A target Fermi velocity of 7.212 ×10⁵ m/s, with a tolerance of 0.009 ×10⁵ m/s, is set for WN (WC type). The required strain along [0001] under uniaxial stress is located by calculations with r2SCAN in the unnamed code. No settings other than 0, +1.5, +3 and +4.5 % can be used for runs.

The search is started at 0 %, where 7.317 ×10⁵ m/s is obtained.

+1.5 % was chosen next and gave 7.280 ×10⁵ m/s. It was selected because the first run, made at an extreme setting, gave a value that was too high, which leaves only the settings on one side.

A linear estimate from the last two runs places the target at about +4.3 %. The run is made at +4.5 %, the nearest available setting, and gives 7.140 ×10⁵ m/s.

The last two runs, joined by a straight line, point to about +3.0 %. The nearest setting that can be used is +3 %, where 7.216 ×10⁵ m/s is found.

The result is close enough to 7.212 ×10⁵ m/s, so the search is ended. In total, four runs were made.